### Finding the share of Al replaced by In that gives Al6SbAs3P2 (Cm) a chosen formation energy

The question here is which share of Al replaced by In sets the formation energy of Al6SbAs3P2 (Cm) to -0.337 eV/atom, within 0.010 eV/atom, and we answer it with r2SCAN calculations in the unnamed plane-wave code. The available settings are 0, 16.7, 66.7, 83.3 and 100 %, and no others.

The search begins at 83.3 %, where the result is -0.381 eV/atom. This lies below the target, and a single run does not show which way to go, so we make a second run at 16.7 %, which gives -0.541 eV/atom. The result moves away from the target. A run on the other side, at 100 %, gives -0.337 eV/atom. The result meets the target within the tolerance, and the search stops after three runs.